This section looks for an ionisation energy of 2.3 eV, within 0.2 eV, among 15 films with (110) faces that contain oxygen. We compute the ionisation energy of each candidate separately, with r2SCAN in the unnamed plane-wave code. Earlier calculations provide the mean nearest-neighbour distance for each candidate, as listed in the table.

| candidate | crystal structure | film | mean nearest-neighbour distance (Å) |
|---|---|---|---|
| Mg5Zn2O7(110) | – | 10 Å, Zn at the surface | 2.0581 |
| BeO(110) | P4_2/mnm | 14.7 Å | 1.5903 |
| PaYO4(110) | I4_1/amd | 7.5 Å | 2.1860 |
| MgZn4O5(110) | I4/mmm | 6.4 Å | 2.1086 |
| TiO2(110) | P4_2/mnm | 9.7 Å | 1.8842 |
| AlWO4(110) | C2/m | 4.8 Å | 1.8299 |
| Sr2SnO4(110) | Cmce | 5.2 Å | 2.1211 |
| MgVO3(110) | Cmcm | 14.0 Å | 1.7934 |
| Li2VO2F(110) | C2/m | 7.9 Å | 1.9100 |
| Ba3ZnN2O(110) | P4/mmm | 8.6 Å | 2.2665 |
| Bi2SeO6(110) | Ccce | 10.7 Å | 1.8869 |
| Ti3Pb2O8(110) | C2/m | 16.0 Å | 1.9577 |
| Ba2Sn3O8(110) | C2/m | 11.4 Å | 2.1174 |
| In2Ge2O7(110) | C2/m | 5.2 Å | 1.8157 |
| BSbO4(110) | I4_1/amd | 6.7 Å | 1.5914 |

Earlier results for films with (110) faces that contain oxygen show that those with a larger mean nearest-neighbour distance mostly have a lower ionisation energy. This guides the choice of candidate.

PaYO4(110) is calculated first. It gives 5.1 eV. Too high. The next candidate should have a larger mean nearest-neighbour distance. Ba3ZnN2O(110), at 2.2665 Å, gives 2.4 eV. This meets the target of 2.3 eV, so the search ends here.